Which of 13 crystals of space group Amm2 that contain oxygen has a mean nearest-neighbour distance of 1.7912 Å, within 0.0200 Å? We calculate the mean nearest-neighbour distance with PET-OMat-S in UPET, one candidate at a time.

Each candidate comes with a known mean atomic mass, as listed below:

| candidate | mean atomic mass (u) |
|---|---|
| Ba2ScNbO6 | 50.9 |
| NbMoO5 | 38.4 |
| KHf2FeO6 | 54.8 |
| VGe2SbO6 | 41.4 |
| MgZn3O4 | 35.6 |
| CaTiO3 | 27.2 |
| NaLiCl2O8 | 19.1 |
| RbZr2FeO6 | 42.0 |
| Li2NbBiO6 | 41.2 |
| Li12Ga4SO11 | 20.4 |
| VSn2SbO6 | 50.6 |
| BaSn2PbO6 | 67.8 |
| Ba3HfTi2O9 | 55.3 |

Earlier results for crystals of space group Amm2 that contain oxygen show that those with a higher mean atomic mass mostly have a larger mean nearest-neighbour distance, and this guides the choice of the next candidate.

The search starts with MgZn3O4, whose mean nearest-neighbour distance comes out as 1.9718 Å. Too high, so we pick a crystal with a lower mean atomic mass, namely Li12Ga4SO11 at 20.4 u. It yields 1.9270 Å. This is too high, so the next candidate has a lower mean atomic mass: NaLiCl2O8, with 19.1 u. It gives 1.5953 Å. The results collected so far and the rule behind the search point to a mean atomic mass between 19.1 u and 20.4 u. The untried candidates do not reach into this window, so the search closes without a find. Of the crystals computed, Li12Ga4SO11 comes closest, with 1.9270 Å.